This section identifies which of 9 crystals that contain aluminium has a lattice thermal conductivity at 300 K of 13.6 W/(m K), within 0.8 W/(m K). We calculated candidates one by one with PET-MAD-S 1.6 in UPET.

Earlier calculations provide the transverse speed of sound for all candidates. The table lists them.

```
candidate,structure,transverse speed of sound (km/s)
Al2GaIn2Sb5,R3m,2.2
Al4GaAs5,I-4,3.2
Al3In2As3P2,R3m,2.9
Al4GaN5,R-3m,6.2
Al2Ga2InAs5,Imm2,2.8
AlInBAs3,Cm,3.1
AlInBi2,R3m,1.8
AlIn5As2P4,P3m1,2.5
Al2SbAs,Pmn2_1,2.9
```

For crystals that contain aluminium, earlier results show that the lattice thermal conductivity at 300 K is mostly higher where the transverse speed of sound is higher. The search made use of this.

Al2SbAs was calculated first. It gives 33.2 W/(m K).

The value is too high. The next candidate, AlInBi2, has a lower transverse speed of sound of 1.8 km/s and gives 10.4 W/(m K).

A straight line through the last two results points to a transverse speed of sound near 2.0 km/s. The nearest candidate left is Al2GaIn2Sb5 (2.2 km/s), and it gives 13.7 W/(m K).

This crystal meets the target of 13.6 W/(m K), and the search ends.